This search varies the pressure for Be2PtRu (P4/mmm). The target is a maximum zone-centre phonon frequency without LO shift of 509.42 cm⁻¹, give or take 1.00 cm⁻¹. The calculations use PBEsol in the unnamed plane-wave code. The runs are limited to 0, 2, 4, 6 and 8 GPa.

At 0 GPa, the first run yields 502.38 cm⁻¹. The first run sat at the edge of the available settings. Its value came out too low. All remaining candidates lie on one side, and 4 GPa is next. It yields 516.51 cm⁻¹. A linear estimate from the last two runs points to about 2.0 GPa. We run at 2 GPa, the closest setting available. The result is 509.52 cm⁻¹. This falls within the tolerance of the target value, 509.42 cm⁻¹. The search ends after three runs.